Finding the biaxial strain in the (0001) plane that gives Nb2CN (R-3m) a chosen mean nearest-neighbour distance

This example asks at which biaxial strain in the (0001) plane the mean nearest-neighbour distance of Nb2CN (R-3m) equals 2.2078 Å, to within 0.0008 Å. We answer it by calculations in SevenNet with SevenNet-l3i5. Calculations are available only at the following settings: -2.25, -1.5, -0.75 and 0 %.

A first run at 0 % yields 2.2093 Å. The value so far is too high. Since stretching a crystal usually moves its atoms apart, the next setting should lie on the side this indicates, so we try -1.5 %. It gives 2.2018 Å. Since the target falls between the values at -1.5 % and 0 %, we try -0.75 %, which lies between them, and obtain 2.2052 Å. The results for -0.75 % and 0 % enclose the target of 2.2078 Å. These two settings are neighbours, so there is nothing in between to try, and neither result lies within the tolerance. The closest result is the one for 0 %, namely 2.2093 Å. On a straight line between the two, the target corresponds to roughly -0.27 %.